# Selecting a crystal from crystals of space group P2/m by its Debye temperature

To find which of 10 crystals of space group P2/m reaches a Debye temperature of 174.7 K within 20.0 K, the candidates are calculated in turn with SevenNet-l3i5 in SevenNet.

Before the search begins, the volume per atom of each candidate is taken from earlier calculations and listed in the table that follows.

\begin{tabular}{lr}
\hline
candidate & volume per atom (Å³) \\
\hline
Co2NiCu & 11.160 \\
FeCo2Pd & 12.558 \\
ZrCrAgSe4 & 23.782 \\
Fe3NiSb4 & 17.119 \\
Ni3AuSn4 & 18.832 \\
CoCuAu2Sn4 & 20.675 \\
FeCo2Pt & 12.622 \\
Ti6TaWC8 & 10.391 \\
FeCo2Ni & 11.179 \\
Mg4GaCuO6 & 9.904 \\
\hline
\end{tabular}

Earlier results for crystals of space group P2/m show that those with a larger volume per atom mostly have a lower Debye temperature. The next candidate is chosen with this in mind.

The search begins with Ni3AuSn4, which gives 211.7 K.

To bring the value down, the next candidate should have a larger volume per atom. The choice is CoCuAu2Sn4, at 20.675 Å³, which gives 175.5 K.

This crystal is the one that was looked for, so the search ends here.